## Screening crystals that contain tin for a target elastic constant C33

The question was which of 12 crystals that contain tin had an elastic constant C33 of 159 GPa, within 5 GPa. The elastic constant C33 was calculated for one candidate at a time with PET-OMat-S in UPET 0.3.1. The volume per atom of each candidate, known from earlier calculations, was as follows.

| candidate | structure | volume per atom (Å³) |
|---|---|---|
| TiSn3Se4S4 | R3m | 25.1 |
| Ag2PdSn | P3m1 | 19.2 |
| PdPtSn2 | P-3m1 | 20.8 |
| GaSnTe2 | P4/mmm | 29.7 |
| CoCuSn4 | P4/mmm | 21.2 |
| Ru6GeSn | R-3m | 15.0 |
| CdSnAsP | R3m | 28.1 |
| CeCo2GeSn | I4mm | 18.3 |
| Sn3As4 | P6_3/m | 33.3 |
| CoCuSn2 | P-3m1 | 18.1 |
| Ni2AgAuPd2Sn2 | P3m1 | 18.8 |
| TiMn2SnO6 | R3 | 11.9 |

The choice of candidates followed earlier results for crystals that contain tin, in which a larger volume per atom mostly came with a lower elastic constant C33.

The calculation for GaSnTe2, the starting candidate, gave 77 GPa. Too low. The search moved to a smaller volume per atom and chose CoCuSn4, at 21.2 Å³, which gave 101 GPa. The result was too low, so a crystal with a smaller volume per atom was taken next: Ru6GeSn, whose volume per atom is 15.0 Å³. It gave 300 GPa. From the last two results, a straight line gave a volume per atom of about 19.4 Å³ for the target. Ag2PdSn, at 19.2 Å³, was the nearest remaining crystal and gave 129 GPa. Taking a linear estimate through the two latest results, the target corresponded to a volume per atom of about 18.5 Å³. CeCo2GeSn came nearest with 18.3 Å³ and gave 134 GPa. To raise the value, CoCuSn2 was calculated next, its volume per atom being 18.1 Å³ and thus smaller. The result was 156 GPa. The crystal therefore met the requirement, and the search stopped here.